At which pressure does the band gap of ZnSiN2 (P3m1) reach 1.93 eV, within 0.01 eV? HSE06 calculations in VASP 6.6.1 answer this. The geometries were relaxed with PBE prior to these calculations. Calculations are available only at 0, 1.5, 3, 4.5 and 6 GPa.

First run: 1.5 GPa, giving 1.89 eV.
The value lies below the target, and a probe at 4.5 GPa follows to find the direction. It returns 1.98 eV.
Drawing a straight line through the last two runs puts the target near 2.8 GPa. The closest available setting is 3 GPa, which gives 1.94 eV.
The run at 3 GPa gives 1.94 eV, which meets the target of 1.93 eV.